This search goes through 13 crystals of space group P3m1 to find one with a maximum zone-centre phonon frequency without LO shift of 595.40 cm⁻¹, within 20.00 cm⁻¹. The maximum zone-centre phonon frequency without LO shift is calculated with MACE-MPA-0 in MACE 0.3.16, one candidate at a time. Before we start, let's look at the bulk modulus of each candidate, as found in earlier calculations.

| candidate | bulk modulus (GPa) |
|---|---|
| MnFe2NiGe2 | 129 |
| Hf2NbC2N | 279 |
| InNi2CuSb | 104 |
| VAlC2 | 157 |
| Ni7Si2Ge2 | 163 |
| InNi2AgSb | 91 |
| Ga2CO | 116 |
| Al3CoRh | 141 |
| InAuPd2Sn | 86 |
| LiCrAsI | 35 |
| InNi2AuSb | 106 |
| Ta3NbN4 | 227 |
| TiNbMo2N4 | 374 |

Since earlier results for crystals of space group P3m1 show that a higher bulk modulus mostly comes with a higher maximum zone-centre phonon frequency without LO shift, the bulk modulus gives us a hint about where to look.

The first candidate is InNi2CuSb, and its maximum zone-centre phonon frequency without LO shift comes out as 229.20 cm⁻¹. This is too low, so a crystal with a higher bulk modulus is taken next: Ta3NbN4, with 227 GPa. It gives 457.75 cm⁻¹. From the last two results, a linear estimate points to a bulk modulus of roughly 301 GPa. We try Hf2NbC2N, whose bulk modulus of 279 GPa is nearest, and obtain 592.13 cm⁻¹. Here we have found the crystal we wanted, after three runs.